For Nb (bcc), I searched for the share of Nb replaced by Ta that brings the density to 11.0 g/cm³ ± 0.4 g/cm³. All runs used PET-OMAD-S in UPET 0.3.1. The available settings are limited to 0, 25, 50, 75 and 100 %, and I have no runs at any other value.

The first run, at 75 %, gave 15.0 g/cm³. The value is above the target. To find the direction, I tried 100 %, which gave 17.0 g/cm³.

A straight line through the last two runs reaches the target at about 25 %. The nearest available setting is 25 %, which gave 10.9 g/cm³. The result lies within the tolerance of the target, so no further runs are needed.